## Finding the biaxial strain in the (0001) plane that gives WS2 (P6_3/mmc) a chosen band gap

The task is to find the biaxial strain in the (0001) plane at which WS2 (P6_3/mmc) has a band gap of 2.18 eV, to within 0.01 eV. The calculations use PBE0 in VASP 6.6.1. The structures were not relaxed with the same method: that step was done earlier with PBE+D3(BJ). Only the following settings are available for runs: -3, -2, -1 and 0 %.

We begin at 0 % and obtain 2.10 eV. An initial calculation at the limit of the range gave a value below the target. Only settings in one direction are therefore left, and -2 % follows with 2.14 eV. Still short of the target, we go on in the same direction to -3 %, which yields 2.18 eV. We have reached the target of 2.18 eV within the tolerance, which ends the search.